Out of 11 crystals that contain strontium, I want one whose band gap comes to 0.5 eV within 0.1 eV. The calculations use r2SCAN in GPAW 26.7.0, and I do them for one candidate at a time. From earlier calculations I already have the formation energy of every candidate. They are listed here.

```
candidate   structure  formation energy (eV/atom)
Sr2TiPbO6      P4/mmm                      -2.597
SrHg2As2        P-3m1                      -0.533
Sr2PdPt3         R-3m                      -0.873
SrSn2As2         R-3m                      -0.632
SrHf2PbO6      P4/mmm                      -3.162
Sr2CdSi2O7    P-42_1m                      -2.877
BaSrCu4O4       I-4m2                      -1.467
Na4SrCS         P-6m2                      -0.014
Sr2HfTiO6        P4mm                      -3.515
SrVN2          P2_1/c                      -1.256
Sr2HfPbO6        C2/m                      -2.782
```

Earlier results for crystals that contain strontium show that those with a higher formation energy mostly have a smaller band gap. This relation guides the choice among the candidates. The first calculation, for SrHf2PbO6, gives a band gap of 3.7 eV. That is too high, so the next candidate should have a higher formation energy. I chose SrSn2As2, whose formation energy is -0.632 eV/atom. It gives 0.0 eV. From the last two runs, a straight line reaches the target at a formation energy of about -0.974 eV/atom. I took Sr2PdPt3 (-0.873 eV/atom), the nearest one left, and got 0.0 eV. Below the target, so next comes SrVN2, whose formation energy is lower at -1.256 eV/atom. It gives 0.5 eV. The result meets the target value 0.5 eV, so this is the crystal I was looking for.